Which of 12 films with (11-20) faces that contain sulfur has an electron affinity of 3.22 eV, within 0.02 eV, is examined here with LDA in CP2K, the electron affinity being calculated for one candidate at a time.

Earlier calculations provide the mean nearest-neighbour distance for each candidate, as summarized below.

```
candidate,crystal structure,film,mean nearest-neighbour distance (Å)
CdPbSeS(11-20),R3m,6.0 Å,2.53
Zn2SeS(11-20),R3m,3.9 Å,2.26
GeSnTeS(11-20),R3m,6.2 Å,2.54
Cd2SeS(11-20),P3m1,6.3 Å,2.49
Zn3Cd2Se2S3(11-20),R3m,5.9 Å,2.33
Pb2SeS(11-20),R3m,6.3 Å,2.64
Al2CS(11-20),R3m,6.9 Å,1.97
SnPbTeS(11-20),R3m,6.5 Å,2.69
ZnAlPS(11-20),–,"13 Å, P at the surface",2.29
AlTlSeS(11-20),R3m,7.3 Å,2.50
MgZnSeS(11-20),P3m1,8.1 Å,2.35
CdZnS2(11-20),P3m1,3.9 Å,2.28
```

Earlier results indicate that, within films with (11-20) faces that contain sulfur, the electron affinity mostly rises with the mean nearest-neighbour distance: those with a larger mean nearest-neighbour distance have a larger electron affinity. The search was directed on this basis.

1. For Pb2SeS(11-20), the first crystal calculated, the electron affinity comes out as 4.20 eV.
2. The result lies above the target. Accordingly, Zn2SeS(11-20), whose mean nearest-neighbour distance of 2.26 Å is smaller, is calculated next and gives 3.22 eV.

This crystal meets the target within the tolerance and is thus the one being looked for.